**Mg3ZnCd2Se3S3 (Cm): adjusting strain along [010] under uniaxial stress to reach a given uniaxial stress**

Target: a uniaxial stress of -1.93 GPa for Mg3ZnCd2Se3S3 (Cm), to within 0.20 GPa, by varying the strain along [010] under uniaxial stress. Calculations were done with r2SCAN in GPAW. Calculations can only be run at the following settings: -3, -1.5, +1.5 and +3 %.

A first calculation at -1.5 % yields -0.87 GPa. At this stage the value is too high. Given that more stretching needs more tensile stress, the next setting is -3 %, at -1.80 GPa. Close enough to -1.93 GPa, so the search is complete.